Which of 12 crystals of three elements has a minimum direct gap of 1.37 eV, within 0.10 eV? We calculate the minimum direct gap with r2SCAN0 in VASP, one candidate at a time.

The table below gives the mean atomic mass of each candidate, which we know beforehand.

```
candidate         structure  mean atomic mass (u)
SrSiO3     cubic perovskite                    33
InCuSe2               I-42d                    84
GaAgTe2               P-4m2                   108
YGaN2                  R-3m                    47
ScRhS          half-Heusler                    60
ScInS2                 R-3m                    56
CsNa2Bi             Heusler                    97
GaAgSe2               P-4m2                    84
NaScS2                 R-3m                    33
AgGaS2                P-4m2                    60
CsNa2As             Heusler                    63
ScRhTe         half-Heusler                    92
```

Earlier results for crystals of three elements show that those with a higher mean atomic mass mostly have a smaller minimum direct gap. We can use this to guide our choice.

Our first calculation is for YGaN2, with a result of 4.30 eV. To bring the value down toward the target, we try InCuSe2, with a higher mean atomic mass of 84 u. The result is 1.76 eV. A linear estimate from the last two results suggests a mean atomic mass of about 90 u. Among the crystals still left, ScRhTe is nearest, at 92 u. Its result is 1.96 eV. This is a reminder that a rule of thumb can fail: ScRhTe took us further from the target. The mean atomic mass is not the only factor, so we keep searching. To bring the value down toward the target, we try CsNa2Bi, with a higher mean atomic mass of 97 u. The result is 1.59 eV. From a linear estimate through the last two points, the target lay near a mean atomic mass of 100 u. The nearest candidate left was GaAgTe2, with 108 u. Its result was 1.43 eV. After five runs, we have our answer: GaAgTe2, with 1.43 eV, meets the target of 1.37 eV.